For CuScO2 (P6_3/mmc), the question is which biaxial strain in the (10-10) plane brings the volume per atom to 12.88 Å³, within 0.04 Å³. Runs with r2SCAN in the unnamed code settle it. Calculations are available only at the following settings: -2.4, -1.2, 0, +1.2 and +2.4 %.

The first run, at 0 %, gives 12.71 Å³. It helps here to recall that stretching a crystal usually gives it more volume. The value obtained so far is too low, so the next run uses +1.2 %, on the side this indicates, and yields 12.90 Å³. The target of 12.88 Å³ is thus met within the tolerance, and the search ends. Between the runs, interpolation puts the point where the value is exactly 12.88 Å³ at about +1.07 %.